Finding the biaxial strain in the (001) plane that gives K4Li2AsP (Amm2) its target density

This memo tracks a search: for K4Li2AsP (Amm2), what biaxial strain in the (001) plane brings the density to 1.882 g/cm³ within 0.008 g/cm³? Each run uses optB88-vdW in SIESTA 5.4.2. The choice is restricted to the settings we can actually run, which are -3, -1.5, 0, +1.5 and +3 %.

At 0 %, the first result is 1.960 g/cm³.

So far the result is too high. We know that stretching a crystal usually lowers its density, so that points to +3 % as the next setting. It gives 1.882 g/cm³.

That is inside the tolerance, so the search stops here after two runs.